The task is to find which of 15 crystals of the Cu3Au type that contain hafnium has a volume per atom of 23.38 Å³, to within 1.00 Å³. The volume per atom is calculated for one candidate at a time with PBE in the unnamed plane-wave code. Each candidate's mean atomic mass is known in advance, as shown here.

```
candidate,mean atomic mass (u)
NaHf3,139.62
Cs3Hf,144.31
HfBe3,51.38
Hf3B,136.57
Hf3Rh,159.59
HfGe3,99.09
Hf3O,137.87
Hf3F,138.62
YHf3,156.09
KHf3,143.64
Ba3Hf,147.62
Hf3H,134.12
Mg3Hf,62.85
HfRe3,184.28
HfB3,52.73
```

In crystals of the Cu3Au type that contain hafnium, earlier calculations show the volume per atom tending to be larger when the mean atomic mass is higher. Candidates are chosen with this in mind. The first calculation, for Cs3Hf, yields 63.88 Å³. Being too high, this points towards a lower mean atomic mass. The candidate HfBe3, with a mean atomic mass of 51.38 u, gives 12.43 Å³. The last two results, joined by a straight line, point to a mean atomic mass of about 71.16 u. Mg3Hf, with 62.85 u, is the closest remaining candidate and gives 21.81 Å³. Next comes Hf3H, chosen for its higher mean atomic mass of 134.12 u because the last result was too low, and it yields 18.97 Å³. The result for Hf3H does not follow the trend with mean atomic mass, so the mean atomic mass is clearly not all that counts. Next comes NaHf3, chosen for its higher mean atomic mass of 139.62 u because the last result was too low, and it yields 22.69 Å³. This crystal fits the target, and the search stops here.